**Determination of the shear strain between [100] and [010] at which LaAlO3 (Imma) attains a specified minimum direct gap**

A value of the shear strain between [100] and [010] is sought for which LaAlO3 (Imma) has a minimum direct gap of 3.849 eV, within 0.006 eV. The minimum direct gap is calculated with LDA (VWN) using FLEUR MaX-R8.1. The geometries used here had been relaxed with PBEsol. The available settings are restricted to 0, +1.12, +2.25 and +3.38 %.

Starting at 0 %, the calculation yields 3.790 eV.

At the outermost setting used in the first run, the value came out too low, which leaves only the settings on one side. Of these, +1.12 % is taken next and gives 3.848 eV.

Agreement with the target within the tolerance is reached, and the search is closed, two runs having been made.